The target is a Debye temperature of 1166 K, within 20 K, among 14 crystals of two elements. Each candidate's Debye temperature is calculated in turn with LDA in SIESTA. The mean nearest-neighbour distance for each candidate, from earlier calculations:

\begin{tabular}{lrr}
\hline
candidate & structure & mean nearest-neighbour distance (Å) \\
\hline
BaCl2 & fluorite & 3.098 \\
TaN & rock salt & 2.174 \\
ZnTe & wurtzite & 2.627 \\
AlCo & CsCl type & 2.420 \\
TaN & WC type & 2.200 \\
Na3As & P6\_3/mmc & 2.889 \\
TaAl3 & I4/mmm & 2.681 \\
SiGe & zinc blende & 2.392 \\
AlAg & R-3m & 2.746 \\
SiC & P6\_3mc & 1.881 \\
Nb3Ag & Fm-3m & 2.810 \\
Ir2P & antifluorite & 2.388 \\
LiMg & CsCl type & 2.911 \\
GaAs & zinc blende & 2.441 \\
\hline
\end{tabular}

Among crystals of two elements, a larger mean nearest-neighbour distance has mostly gone with a lower Debye temperature in earlier results. That guided the choice here. First candidate: TaN (rock salt), giving 438 K. The result is below the target, so I took SiC, with a smaller mean nearest-neighbour distance of 1.881 Å. It gives 1164 K. So this crystal is the one that was wanted, and no further candidates need to be checked.